## A target Debye temperature among crystals of space group P3m1

Here we have 12 crystals of space group P3m1, and we want the one whose Debye temperature is 244.36 K, give or take 10.00 K. The Debye temperature of each candidate gets calculated with PET-OMat-S+D3(BJ) in UPET, one after the other. For every candidate, we already know the mean atomic mass, listed here:

```
candidate      mean atomic mass (u)
Hg2SeS                          128
Mg3TeSeS                         52
Zn2BeS3                          39
Al2AsP                           40
InAlSb2                          96
Zn3CdTe2Se2                      90
AlInAsP                          62
MgCd2Te2Se                       97
Mg3Te2Se                         68
Ga5InP6                          54
Si6GeSn5                         70
Ga4In4Sb4AsP3                    87
```

Earlier results for crystals of space group P3m1 show that those with a higher mean atomic mass mostly have a lower Debye temperature, so we use that to choose.

The search opens with Al2AsP, with a Debye temperature of 440.54 K. That is too high, so a crystal with a higher mean atomic mass comes next: InAlSb2, with a mean atomic mass of 96 u. It gives 211.43 K. A linear estimate from the last two results suggests a mean atomic mass of roughly 88 u. The nearest remaining candidate is Ga4In4Sb4AsP3, with 87 u, and it gives 249.21 K. So this is the crystal we were looking for.